## Exercise: choosing among crystals of space group P-6m2 by Fermi velocity

Among 11 crystals of space group P-6m2, we seek a Fermi velocity of 7.6 ×10⁵ m/s, within 0.2 ×10⁵ m/s. Each trial is one PBE calculation in the unnamed plane-wave code. From earlier calculations, the candidates have the following values of mean nearest-neighbour distance.

\begin{tabular}{lr}
\hline
candidate & mean nearest-neighbour distance (Å) \\
\hline
ZrNbC2 & 2.309 \\
Pd2SnBi & 2.807 \\
Ni2BrN & 2.243 \\
Pd2BiSb & 2.812 \\
HfNbC2 & 2.305 \\
ZnCuO2 & 2.018 \\
ZrTaN2 & 2.232 \\
TiNbC2 & 2.240 \\
InCu2Sb & 2.627 \\
HfRuN2 & 2.228 \\
Ni2PBr & 2.407 \\
\hline
\end{tabular}

Use the trend found earlier for crystals of space group P-6m2: a larger mean nearest-neighbour distance mostly means a higher Fermi velocity. We start with Pd2BiSb: 8.4 ×10⁵ m/s. The result is above the target, so we move to a smaller mean nearest-neighbour distance and take Pd2SnBi, at 2.807 Å. Result: 7.7 ×10⁵ m/s. Its value matches 7.6 ×10⁵ m/s within the tolerance, so this is the crystal looked for.